SnO2 (rutile): the biaxial strain in the (100) plane that gives a chosen minimum direct gap

This section asks which biaxial strain in the (100) plane gives SnO2 (rutile) a minimum direct gap of 4.201 eV, within 0.010 eV, and answers it with HISS calculations in the unnamed plane-wave code. Calculations can be done at -0.75, 0, +0.75 and +1.5 % and at no other setting.

The first value, obtained at 0 %, is 4.389 eV. The value is too high. Since a single run does not show the direction, a second one follows at +1.5 % and gives 4.195 eV. This is within the tolerance, and the search ends.